Calculations with PET-OMat-S in UPET were run for Si7GeSn4 (Cm) to find the strain along [010] under uniaxial stress giving a volume per atom of 25.610 Å³, within 0.020 Å³. Runs were limited to -2, -1, 0, +1 and +2 %, and the answer was sought among these settings only.

We started at 0 %, which gave 25.441 Å³. So far the value had been too low. It is established that stretching a crystal usually gives it more volume, so +1 % was chosen for the next run, and it gave 25.563 Å³. The change was in the right direction but too small, so we went on to +2 % and obtained 25.687 Å³. Both +1 % and +2 % were run, and their results bracketed 25.610 Å³ without either falling inside the tolerance. The nearer one was +1 %, which gave 25.563 Å³. Joining the two results by a straight line suggested that the target would be met at about +1.4 %.

Each run described above appears in the table that follows, in the order in which it was carried out.

```json
[
  {"strain (%)": 0, "volume per atom (Å³)": 25.441},
  {"strain (%)": 1, "volume per atom (Å³)": 25.563},
  {"strain (%)": 2, "volume per atom (Å³)": 25.687}
]
```